Finding the biaxial strain in the (110) plane that gives BaSrTi2O6 (Fm-3m) a chosen volume per atom

For BaSrTi2O6 (Fm-3m), the volume per atom should reach 12.88 Å³, within 0.01 Å³. The biaxial strain in the (110) plane needed is found with PBE in VASP 6.6.1. Calculations are available only at 0, +0.5, +1 and +1.5 %.

Starting at 0 %, the value is 12.70 Å³.

So far the result is too low, and stretching a crystal usually gives it more volume. The search therefore continues with +1 %, giving 12.88 Å³. This is within the tolerance, so the search ends after two runs.